At what thickness of a film with (11-20) faces would the mean nearest-neighbour distance of CoPdO2 (R-3m) reach 1.8841 Å, within 0.0010 Å? Calculations with PBEsol in Quantum ESPRESSO were used to find out. Only a fixed set of settings was available for the simulations: 4.2, 5.6, 7 and 8.4 Å.

The first run, at 4.2 Å, gave 1.8579 Å. The first run had used the setting at one end of the range, and its value came out too low. That left only settings on one side, so the next run used 5.6 Å, which gave 1.8692 Å. Since the last step had not gone far enough, a run at 7 Å followed. It gave 1.8796 Å. That step went the right way but not far enough, so the next run was at 8.4 Å, further on. It gave 1.8845 Å. This result fell within the tolerance, so no further runs were needed. In all, the search took four runs.